The task is to find the biaxial strain in the (100) plane at which the density of Ge (P4_32_12) reaches 5.68 g/cm³, within 0.02 g/cm³. Calculations with HSE06 in VASP answer this. Calculations are available only at -1.5, 0, +1.5 and +3 %.

The starting point is 0 %. There the value is 5.83 g/cm³. A result that is too high calls for a change of setting. The change is chosen because stretching a crystal usually lowers its density. +3 % is taken next. It yields 5.53 g/cm³.

A linear estimate from the last two runs puts the target near +1.5 %. The closest setting that can be used is +1.5 %. The run there gives 5.68 g/cm³. This value is close enough to the target. The search is complete.